# Search over pressure for the change in volume per atom of Cs2InAgCl6 (Fm-3m)

This section finds, by PBE calculations in VASP, the pressure at which the change in volume per atom of Cs2InAgCl6 (Fm-3m) comes within 0.20 % of -3.47 %. Calculations are available only at 0.5, 1, 1.5 and 2 GPa.

Run 1: 0.5 GPa, result -1.88 %. The value from the first run, taken at the outermost setting, was too high. This left one side of the range open, and 1 GPa was tried next, with the result -3.54 %. This is within the tolerance of the target, and the search ends.